Which of 12 crystals of two elements has a maximum instantaneous d-shell moment of 3.17 μB, within 0.08 μB? We calculate the maximum instantaneous d-shell moment one candidate at a time with PBEsol+DMFT in w2dynamics. Structures used here come from earlier relaxations with PBEsol. The DMFT results are for the paramagnetic state at 600 K.

The table lists the maximum lasting d-shell moment for each candidate, taken from earlier calculations.

| candidate | structure | max. lasting moment of a d shell (μB) |
|---|---|---|
| MnPt5 | Cmmm | 3.90 |
| NiBr3 | R-3c | 0.29 |
| Fe3Co5 | I4/mmm | 1.63 |
| VPt4 | I4/m | 0.34 |
| VZn3 | Fmmm | 2.70 |
| CoPd3 | P6_3/mmc | 1.87 |
| TiPd | P2_1/m | 0.29 |
| CoNi7 | Fm-3m | 1.35 |
| FeCo8 | I4/mmm | 1.70 |
| Ni2Si | antifluorite | 0.07 |
| Ni2Pt | CdI2 type | 0.42 |
| Mn3Fe | Fm-3m | 1.60 |

The choice is guided by earlier results for crystals of two elements: where the maximum lasting d-shell moment is larger, the maximum instantaneous d-shell moment is mostly larger as well. We begin with Fe3Co5, which gives 2.30 μB. Since the value is below the target, we turn to VZn3, with a larger maximum lasting d-shell moment of 2.70 μB. It returns 3.17 μB. This is within the tolerance, so this crystal is the one sought.